This search looks for the biaxial strain in the (0001) plane that brings the volume per atom of Y3TiO6 (P-62m) to 17.942 Å³. A deviation of up to 0.020 Å³ is accepted. All runs use MACE-MPA-0 in MACE. The set of possible settings was limited to 0, +0.75, +1.5 and +2.25 %.

A first calculation at 0 % returns 17.616 Å³. The result so far is too low. It is known that stretching a crystal usually gives it more volume. The next run therefore uses +1.5 %. It gives 17.928 Å³. The result is within the tolerance. No further runs are needed.